# Searching crystals of space group P-3m1 for a target minimum direct gap

We want to find, among 11 crystals of space group P-3m1, one with a minimum direct gap of 2.85 eV give or take 0.10 eV. Each candidate is calculated in turn using VASP with HSE06. The structures used here were relaxed beforehand with r2SCAN.

To guide the choice, here is the known mean atomic mass of each candidate.

```
candidate   mean atomic mass (u)
Hf2SeN2                    92.79
Ba3ZrSn2O9                 58.98
Sr2CaS3                    51.92
TiSiO4                     23.32
Y2CN2O2                    35.69
La2Se3                    102.95
SrMg2N2                    32.85
AlGaAg2O4                  47.06
Ca2MgSe3                   56.90
YGa5N6                     43.46
Ge2SnTe2Se                 99.69
```

In earlier results for crystals of space group P-3m1, the minimum direct gap was mostly smaller where the mean atomic mass was higher. We use that to pick the next candidate. For Ba3ZrSn2O9, the first candidate, we get 4.75 eV. Above target. Going to a higher mean atomic mass, we calculate Hf2SeN2 (92.79 u) and get 2.82 eV. This is the crystal we were looking for, and the search ends here.